## A crystal with a chosen mean nearest-neighbour distance among crystals that contain magnesium

To identify which of 9 crystals that contain magnesium has a mean nearest-neighbour distance of 3.1455 Å within 0.0300 Å, we calculate the candidates one at a time with SCAN in VASP 6.6.1. We list the known mean atomic mass of all candidates below.

```
candidate           structure  mean atomic mass (u)
Mg3SiSn2N6               P31m                 35.21
CsMgF3       cubic perovskite                 42.84
MgAs2O6               P-42_1m                 30.02
MgCr2O4                spinel                 27.47
Ca2Mg4Se3S3              P2/c                 42.54
Mg7CdSi4                P-43m                 32.91
PrMg2Cd               Heusler                 75.48
Ba2MgWO6                Fm-3m                 57.88
MgHgSe2                 I-42d                 95.71
```

In earlier results for crystals that contain magnesium, the mean nearest-neighbour distance is mostly larger where the mean atomic mass is higher. This guides which candidate we examine next. For CsMgF3, the first candidate, we obtain a mean nearest-neighbour distance of 2.2594 Å. Since the result is too low, the next candidate has a higher mean atomic mass. For PrMg2Cd (75.48 u), we obtain 3.1414 Å. With this result, the search finds the crystal that matches the target of 3.1455 Å.